This entry determines, by r2SCAN calculations in VASP, the pressure at which WSiSn2O8 (R3m) attains a mean nearest-neighbour distance of 1.754 Å within 0.001 Å. The available settings are limited to 0, 0.5, 1 and 2 GPa. No other settings can be run.

The run at 2 GPa comes first and gives 1.746 Å. I next try 0.5 GPa, because the current value is too low and pressure usually brings the atoms closer together. The run gives 1.753 Å. This result lies close enough to 1.754 Å, and the search ends after two runs.